The question here is at which share of Si replaced by Al the lattice parameter c of Si7Ge5 (Cm) reaches 11.35 Å, within 0.01 Å, and we answer it with PET-OMat-S calculations in UPET. What we have to work with is a fixed set of settings, namely 0, 4.76, 7.14 and 14.29 %.

The first run is at 4.76 %, and it comes out at 11.17 Å.
That is too low, and from a single run we can't tell which way to move, so the second run goes at 0 %. It gives 11.15 Å.
We stepped the wrong way there. Going to 7.14 %, on the opposite side, gives 11.19 Å.
The step was in the right direction but too small. At 14.29 %, further on, we get 11.35 Å.
That result is within the tolerance, and the search ends.

Below, the runs we just went through are gathered into a single table, kept in the order they were done.

| share replaced (%) | c (Å) |
|---|---|
| 4.76 | 11.17 |
| 0 | 11.15 |
| 7.14 | 11.19 |
| 14.29 | 11.35 |